The question here is at which pressure the lattice parameter c of NiPt (P4/mmm) reaches 3.5499 Å, within 0.0040 Å. Calculations with SevenNet-0 in SevenNet are used to answer it. Calculations can be run only at the following settings: 0, 4, 8 and 16 GPa.

Starting at 0 GPa, the calculation gives 3.6221 Å. The value so far is too high. Since pressure usually shortens the lattice parameters, the next run moves to 8 GPa, which gives 3.5856 Å.

Drawing a straight line through the last two results gives about 15.8 GPa for the target. The closest setting that can be run is 16 GPa. It gives 3.5472 Å. The value falls within the tolerance of the target, which completes the search in three runs.